Among 13 crystals that contain selenium, one is wanted with a mean nearest-neighbour distance of 3.080 Å, give or take 0.020 Å. The mean nearest-neighbour distance comes from r2SCAN+rVV10 calculations in the unnamed plane-wave code, run for one candidate at a time. The mean atomic mass of each candidate is already known and listed below.

| candidate | structure | mean atomic mass (u) |
|---|---|---|
| As2Se3 | Pnma | 77.4 |
| MoSe2 | CdI2 type | 84.6 |
| SnSe | Pnma | 98.8 |
| TiTaTe2Se2 | P-6m2 | 107.0 |
| Ga2Cu2Se3S | C2 | 66.9 |
| GeSnTeSe | Pm | 99.5 |
| SrSeO3 | P2_1/m | 42.9 |
| W3MoSe8 | P-6m2 | 106.6 |
| Zn2HgSe3 | P1 | 94.7 |
| ZrSeS | P3m1 | 67.4 |
| PbSe | I4/mmm | 143.1 |
| Cd2TeSe | R3m | 107.8 |
| MoTeSe | P6_3mc | 100.8 |

In earlier results for crystals that contain selenium, the ones with a higher mean atomic mass mostly had a larger mean nearest-neighbour distance as well. This serves as a guide for the search.

The search starts with Zn2HgSe3, which gives 2.470 Å.

That is too low, so the next candidate has a higher mean atomic mass: PbSe, with 143.1 u. It gives 3.067 Å.

The result falls within the tolerance, so this crystal is the answer and no more candidates need checking.